Maximum atomic spin moment across crystals of space group I-4m2: search for a target value

This search looks for a crystal with a maximum atomic spin moment of 1.554 μB, within 0.100 μB, among 11 crystals of space group I-4m2. Each candidate in turn gets a PBEsol calculation in GPAW.

Earlier calculations provide the following values of the mean nearest-neighbour distance for the candidates.

```
candidate  mean nearest-neighbour distance (Å)
BaNbMnBi2                                2.961
TaVO4                                    1.979
LaMnRuSi2                                2.549
NbVO4                                    1.969
MnCuSb                                   2.588
RbMn2AsSe                                2.580
CoNi2Pd                                  2.532
HfVCoSi2                                 2.430
BaNbMnSb2                                2.880
Ni2PdPt                                  2.602
MnFeNi2                                  2.475
```

Among crystals of space group I-4m2, a larger mean nearest-neighbour distance mostly goes with a larger maximum atomic spin moment, according to earlier results. The search uses this to choose among the candidates.

The first candidate is RbMn2AsSe, with a maximum atomic spin moment of 3.771 μB. Too high, so we turn to NbVO4, whose mean nearest-neighbour distance of 1.969 Å is smaller. It gives 1.617 μB. This crystal matches the target of 1.554 μB, so no further candidate is needed.